We sought, among 8 crystals that contain cobalt, a crystal with a degree of spin polarisation near the Fermi level of 70.1 %, within 4.0 %. The degree of spin polarisation near the Fermi level was calculated for one candidate at a time with RPBE in the unnamed plane-wave code.

Earlier calculations provide the mean nearest-neighbour distance for every candidate. These values are collected in the following table.

```
candidate            mean nearest-neighbour distance (Å)
Li2Co3Ni3C2 (P-4m2)                               2.0339
Ba2CoMoO6 (Fm-3m)                                 2.1649
TiAlCo2 (P4/mmm)                                  2.5498
CrCo2Si (Heusler)                                 2.4576
CoMo (P4/mmm)                                     2.5604
CoMo (R-3m)                                       2.6734
VCo2Si (Heusler)                                  2.4740
CoMo (CsCl type)                                  2.6183
```

For crystals that contain cobalt, earlier calculations indicate that the degree of spin polarisation near the Fermi level is mostly lower where the mean nearest-neighbour distance is larger. This relation informed the order in which candidates were examined.

The calculation for CrCo2Si, the first candidate, gives 100.0 %. The value lies above the target. The next candidate, CoMo (CsCl type), has a larger mean nearest-neighbour distance of 2.6183 Å and yields 4.0 %. From the last two results, a linear estimate gives a mean nearest-neighbour distance of approximately 2.5077 Å. Among the candidates not yet calculated, VCo2Si (2.4740 Å) is nearest, and its value is 80.7 %. The last two results, connected by a straight line, point to a mean nearest-neighbour distance of around 2.4939 Å. Of those remaining, TiAlCo2 lies nearest at 2.5498 Å and yields 72.0 %. This is the crystal sought, identified after four runs.